At which strain along [010] under uniaxial stress does the volume per atom of Zn2CdO3 (Cm) come to 13.204 Å³, within 0.005 Å³? I tried to answer this with PBEsol calculations in Quantum ESPRESSO 7.5. The settings available to me were limited to -1, 0, +1 and +2 %.

My first run, at +1 %, gives 13.175 Å³.

So far the value was too low. It is well established that stretching a crystal usually gives it more volume, so the next setting to try was +2 %, and it gave 13.204 Å³. That result lies within the tolerance, so two runs were all it took.